### Selection of a crystal with a target volume per atom from crystals of space group P3m1 that contain phosphorus

Calculations with PET-MAD-S 1.6+D3(BJ) in UPET are used to identify which of 13 crystals of space group P3m1 that contain phosphorus has a volume per atom of 25.08 Å³, within 0.40 Å³. The candidates are treated one at a time. The mean atomic mass of each candidate is already known and is listed below.

<table>
<tr><th>candidate</th><th>mean atomic mass (u)</th></tr>
<tr><td>Al2GaP2N</td><td>33.3</td></tr>
<tr><td>AlGaSbP</td><td>62.4</td></tr>
<tr><td>Ga3InP4</td><td>56.0</td></tr>
<tr><td>In2AsP</td><td>83.9</td></tr>
<tr><td>AlGa2P3</td><td>43.2</td></tr>
<tr><td>Al2AsP</td><td>40.0</td></tr>
<tr><td>In6As5P</td><td>91.2</td></tr>
<tr><td>ZrPI</td><td>83.0</td></tr>
<tr><td>Al2GaP3</td><td>36.1</td></tr>
<tr><td>GaInAsP</td><td>72.6</td></tr>
<tr><td>Al2BAsP2</td><td>33.6</td></tr>
<tr><td>HfPI</td><td>112.1</td></tr>
<tr><td>Al2InBP4</td><td>37.9</td></tr>
</table>

The choice is guided by earlier results for crystals of space group P3m1 that contain phosphorus, in which those with a higher mean atomic mass mostly also have a larger volume per atom.

Starting with Ga3InP4, the calculation gives a volume per atom of 21.26 Å³.

With the value too low, ZrPI is chosen next for its higher mean atomic mass of 83.0 u. Its result is 27.67 Å³.

A straight line through the last two results puts the target at a mean atomic mass of about 72.1 u. Of the remaining candidates, GaInAsP comes nearest (72.6 u), and it gives 23.90 Å³.

After three runs, no crystal satisfying the criterion has been found. The results obtained and the rule that directed the search indicate a mean atomic mass in the range from 72.6 u to 83.0 u for the wanted crystal. No candidate that has not yet been tried lies in this range. The nearest value recorded is 23.90 Å³, for GaInAsP.